Which of 13 crystals that contain zinc reaches a band gap of 3.64 eV, within 0.10 eV? To answer this, the band gap is computed with LDA in VASP 6.6.1 for one candidate at a time.

As a starting point, the workflow draws on earlier calculations of the mean nearest-neighbour distance, listed here for every candidate.

\begin{tabular}{lrr}
\hline
candidate & structure & mean nearest-neighbour distance (Å) \\
\hline
ZnTe & zinc blende & 2.60 \\
Mg2ZnO3 & P-3m1 & 2.08 \\
ZnCd2Hg3Te6 & Cm & 2.71 \\
BaSrZn2S2O2 & Amm2 & 2.23 \\
Zn5CdSe3S3 & Cm & 2.36 \\
Hf4ZnPt & C2/m & 2.82 \\
CsZnBAsPO8 & P1 & 1.68 \\
CdZnS2 & P3m1 & 2.36 \\
ZnCoO2 & P3m1 & 1.91 \\
MnZn6Be6FeCo2 & I-42m & 2.38 \\
ZnSiN2 & Pna2\_1 & 1.80 \\
ZnPtSb2 & P-3m1 & 2.65 \\
ZnIn2S4 & spinel & 2.41 \\
\hline
\end{tabular}

Since, among crystals that contain zinc, the band gap has mostly been smaller where the mean nearest-neighbour distance is larger, the workflow takes this into account when choosing the next candidate.

The first candidate is Zn5CdSe3S3, whose band gap comes out as 1.04 eV.

With the last result too low, CsZnBAsPO8 is chosen next for its smaller mean nearest-neighbour distance of 1.68 Å. Its calculation gives 4.01 eV.

Following a straight line through the previous two results, the target should lie at a mean nearest-neighbour distance near 1.76 Å. Of the crystals not yet calculated, ZnSiN2 (1.80 Å) is closest, giving 3.68 eV.

Since the result lies within the tolerance around the target of 3.64 eV, this crystal is the one sought, and the search is complete.